# Solution: choosing one of the crystals with the half-Heusler structure that contain germanium by its band gap

Here I look among 10 crystals with the half-Heusler structure that contain germanium for one with a band gap of 0.31 eV within 0.03 eV, calculating each candidate in turn with PBEsol in FLEUR MaX-R8.1. All structures were first relaxed with r2SCAN, and I used them as they were. For every candidate the mean atomic mass is known beforehand:

```
candidate	mean atomic mass (u)
TiPdGe	75.64
TaIrGe	148.60
HfPdGe	119.18
TiPtGe	105.19
CoSiGe	53.22
ScAuGe	104.85
LiAlGe	35.52
PtSiGe	98.60
NiSiGe	53.14
ZrPdGe	90.09
```

Earlier results for crystals with the half-Heusler structure that contain germanium show that those with a higher mean atomic mass mostly have a larger band gap. I use this to choose the next candidate. I begin with PtSiGe and get a band gap of 0.00 eV. The result is below the target. Next I try HfPdGe, whose mean atomic mass is higher (119.18 u), and obtain 0.58 eV. A linear estimate from the last two results gives a mean atomic mass of about 109.60 u. The closest remaining candidate is TiPtGe (105.19 u), which yields 0.87 eV. With TiPtGe I went further from the target, contrary to the rule of thumb. The mean atomic mass alone does not decide the matter, and I go on. To bring the value down I need a lower mean atomic mass, so I calculate ScAuGe (104.85 u) and find 0.30 eV. With this I have found the crystal for the target of 0.31 eV after four runs.